# The pressure at which Y2TaNbO8 (C222) attains a prescribed lattice parameter c

For Y2TaNbO8 (C222), the pressure is sought at which the lattice parameter c equals 5.660 Å within a tolerance of 0.003 Å. The calculations use CHGNet 0.3.0 in the chgnet package. At settings other than 0, 1.5, 3 and 6 GPa, no runs could be done.

The calculation at 0 GPa serves as a starting point and gives 5.688 Å.

The current result is too high, and pressure usually shortens the lattice parameters. This fixes the side on which the next setting is chosen. At 1.5 GPa the calculation gives 5.673 Å.

A straight line through the last two runs reaches the target at about 2.8 GPa. The nearest available setting is 3 GPa, which gives 5.660 Å.

This lies within the tolerance, and the search ends after three runs.

The runs are summarized below in the order in which they were performed.

```
pressure (GPa)  c (Å)
0               5.688
1.5             5.673
3               5.660
```